Tuning the lattice parameter c of TiNbSi4 (F222) by share of Si replaced by Zn

This section determines, by calculation with PBEsol in the unnamed code, the share of Si replaced by Zn that gives TiNbSi4 (F222) a lattice parameter c of 8.71 Å to within 0.01 Å. At settings other than 0, 4.17, 6.25 and 25 %, no runs could be done.

Starting at 4.17 %, one obtains 8.58 Å. As the value is too low and its dependence on the setting is not yet known, a second calculation is performed at 0 %. It yields 8.57 Å. The result moved away from the target. A run on the other side, at 25 %, yields 8.71 Å. The result therefore agrees with the target of 8.71 Å within the tolerance, and no further run is needed.